The question here is which thickness of a film with (11-20) faces brings the mean nearest-neighbour distance of NbN (WC type) to 2.10 Å within 0.01 Å. It is answered with PBEsol calculations in Quantum ESPRESSO. The choice is limited to 5.9, 7.3, 8.8 and 10.3 Å, because runs were possible only at these settings.

We start at 7.3 Å, which gives 2.13 Å. Too high so far, and with only one run the direction is not known. A second run at 10.3 Å gives 2.15 Å. The last step went the wrong way, so the next run is at 5.9 Å, on the other side. It gives 2.10 Å. The result lies close enough to 2.10 Å to count as a match, and the search stopped here.